# Finding the biaxial strain in the (100) plane that gives Al4SbAs3 (Pmm2) a chosen mean nearest-neighbour distance

At which biaxial strain in the (100) plane does the mean nearest-neighbour distance of Al4SbAs3 (Pmm2) reach 2.454 Å, within 0.002 Å? Calculations with PBEsol in GPAW 26.7.0 answer this. Runs are possible only at -2.4, -1.6, -0.8 and 0 %.

The search starts at 0 %. The result is 2.488 Å.

So far the value is too high. It is known that stretching a crystal usually moves its atoms apart. This points to -0.8 % as the next setting. The result is 2.476 Å.

Joined by a straight line, the last two runs reach the target at about -2.27 %. So the next run is at -2.4 %, the nearest setting available. It gives 2.454 Å.

This is within the tolerance of the target. The search ends with three runs in total.